**Finding a match in band gap among crystals of four elements**

The question is which of 10 crystals of four elements has a band gap of 0.364 eV, within 0.090 eV. I calculated the band gap with PBE in PySCF, one candidate at a time. The crystal structures were relaxed beforehand with a different method, PBEsol.

The mean atomic mass is already known for every candidate:

| candidate | mean atomic mass (u) |
|---|---|
| HfTiSn2O6 (P4/mmm) | 56.0 |
| AlIn2Sb2P (Imm2) | 88.5 |
| TaNbCu6S8 (P-42m) | 57.0 |
| Li5PS4Cl2 (Amm2) | 22.1 |
| Ba2TiSnO6 (Pmm2) | 53.7 |
| CsGeBrCl2 (P4/mmm) | 71.3 |
| CsPbBrCl2 (P4/mmm) | 98.2 |
| KAgH2O2 (Pm) | 30.2 |
| CsSnBrCl2 (P4/mmm) | 80.5 |
| KLiZnS2 (I-4m2) | 35.1 |

Earlier results for crystals of four elements show that a higher mean atomic mass mostly goes with a smaller band gap, so that's a useful guide for picking the next candidate.

I started with AlIn2Sb2P, which gives 0.162 eV. That's below the target. Next is CsSnBrCl2, whose mean atomic mass is lower at 80.5 u, and it gives 0.259 eV. Drawing a straight line through the previous two points, the target should be near a mean atomic mass of 71.8 u. The nearest remaining candidate is CsGeBrCl2, at 71.3 u, which gives 0.359 eV. It's within the tolerance, so this is the one. Total: three runs.